**The longitudinal speed of sound across crystals that contain hafnium: a search for one value**

We search 11 crystals that contain hafnium for a longitudinal speed of sound of 4.66 km/s, within 0.10 km/s, calculating one candidate at a time with PBEsol in VASP. The mean atomic mass is known for all candidates. The table collects it.

| candidate | mean atomic mass (u) |
|---|---|
| Hf2NbC3 (I4/mmm) | 81 |
| HfN (zinc blende) | 96 |
| HfTiSe4 (P2_1/m) | 90 |
| HfB (rock salt) | 95 |
| HfZn2GeO6 (R3) | 48 |
| Hf2NiPtGe2 (R3m) | 126 |
| Hf3TaB8 (P6/mmm) | 67 |
| HfWO5 (Pmma) | 63 |
| Y4HfTi3O14 (R-3m) | 41 |
| HfW2C3 (P-3m1) | 97 |
| Hf2GaC (R-3m) | 110 |

For crystals that contain hafnium, earlier results link a higher mean atomic mass to a lower longitudinal speed of sound in most cases. We let this steer the search. We start with HfB, whose longitudinal speed of sound comes out at 5.18 km/s. That is too high, so we turn to a crystal with a higher mean atomic mass: Hf2GaC, with 110 u. It gives 4.93 km/s. Joining the last two results with a straight line, we expect the target near a mean atomic mass of 126 u. The nearest candidate left is Hf2NiPtGe2, with 126 u. It yields 4.64 km/s. This is the crystal we are looking for, so the search stops here.